A survey of crystals that contain chlorine for a chosen entropy at 298 K

We seek, among 13 crystals that contain chlorine, a crystal whose entropy at 298 K equals 52 J/(K·mol of atoms) to within 1 J/(K·mol of atoms), calculating the entropy at 298 K of each candidate in turn with VASP using PBEsol. The mean atomic mass of every candidate is already known and is listed in the following table.

| candidate | structure | mean atomic mass (u) |
|---|---|---|
| BeCl2 | P3_121 | 26.64 |
| CaCl2 | Pbcn | 36.99 |
| Ag4BrCl3 | Pm-3m | 77.22 |
| Rb3KCl4 | Pm-3m | 54.66 |
| CsRb3Cl4 | Pm-3m | 66.39 |
| NaAgCl2 | P4/mmm | 50.44 |
| Ba2AsCl | R-3m | 96.26 |
| Ag4Br3Cl | Pm-3m | 88.33 |
| Ca2PCl | R-3m | 36.65 |
| Cs2LiBiCl6 | Fm-3m | 69.44 |
| InCl | Cmcm | 75.13 |
| Rb4BrCl3 | Pm-3m | 66.02 |
| Cs2InAgCl6 | Fm-3m | 70.12 |

For crystals that contain chlorine, earlier results show that the mean atomic mass and the entropy at 298 K mostly rise together, with a higher mean atomic mass usually coinciding with a higher entropy at 298 K, and the search made use of this.

The search starts with Rb4BrCl3, for which the calculation gives 50 J/(K·mol of atoms).

Too low a result leads next to Cs2LiBiCl6, whose mean atomic mass of 69.44 u is higher, and the calculation gives 46 J/(K·mol of atoms).

With Cs2LiBiCl6 the search moves away from the target, which indicates that the mean atomic mass alone does not decide the outcome. As the result falls short of the target, the search turns to a crystal with a higher mean atomic mass, namely Ag4Br3Cl (88.33 u), and obtains 51 J/(K·mol of atoms).

As this result meets the target within the tolerance, this crystal is the one being looked for, and the search was complete after three runs.